Finding the shear strain between [100] and [010] that gives BaS2 (C2/c) the wanted band gap

At which shear strain between [100] and [010] does the band gap of BaS2 (C2/c) reach 1.52 eV, within 0.01 eV? We answered this with calculations using PBE in VASP. Calculations are available only at 0, +2.25, +4.5 and +6.75 %, so the answer is limited to these settings.

At +4.5 %, the starting point, the result is 1.56 eV.

This is too high, and since one run does not show which way to go, we made a second run at +6.75 %, which gives 1.52 eV. The target, 1.52 eV, is thus reached within the tolerance after two runs, and the search ends.